## A screen of crystals that contain aluminium by Young's modulus

Which of 11 crystals that contain aluminium has a Young's modulus of 83.48 GPa, within 7.00 GPa? The Young's modulus was calculated for one candidate at a time with r2SCAN in the unnamed code.

Values of the formation energy from earlier calculations are available for all candidates and are shown in the table.

| candidate | formation energy (eV/atom) |
|---|---|
| Al3Ag (I4/mmm) | 0.063 |
| Al2GaInB2Sb6 (C2) | 0.116 |
| Al2CuIr (P4/mmm) | -0.636 |
| Ti3Al2Mo3 (R32) | -0.290 |
| Ti2Al5W (P4/mmm) | -0.317 |
| AlCuPt2 (I-4m2) | -0.579 |
| LaYAl2O6 (P4/mmm) | -3.566 |
| Al4As3P (Pm) | -0.650 |
| Al5Ga3Sb4As4 (Cm) | -0.198 |
| TiAlRu2 (Heusler) | -0.835 |
| Al4Ni3Rh (P4/mmm) | -0.777 |

Within crystals that contain aluminium, the formation energy and the Young's modulus have mostly moved in opposite directions in earlier results, those with a higher formation energy having a lower Young's modulus. The next candidate is chosen accordingly.

1. A first calculation on AlCuPt2 yields 117.91 GPa.
2. The next candidate is Al5Ga3Sb4As4, selected for its higher formation energy of -0.198 eV/atom, since the previous value was too high. Its result is 86.73 GPa.

Since the value is within the tolerance, this crystal is identified as the one sought, and no further candidates need to be examined.